### Finding the right pressure for a chosen elastic constant C11 in NaHF2 (R-3m)

The question here is which pressure brings the elastic constant C11 of NaHF2 (R-3m) to 53.24 GPa, within 1.00 GPa. We answer it with PBEsol calculations in VASP 6.6.1. The possible settings are 0, 2, 4 and 6 GPa. Runs at other values are not an option.

To begin with, a run at 0 GPa gives 45.08 GPa.

The opening run sat at one end of the range of settings, and its value was too low. With only one direction left to explore, we move to 4 GPa, which produces 59.23 GPa.

The linear estimate from the last two runs is about 2.3 GPa. The nearest setting to that is 2 GPa, and the run there gives 52.74 GPa.

This meets the target of 53.24 GPa within the tolerance, so no further runs are needed. In all, the search took three runs.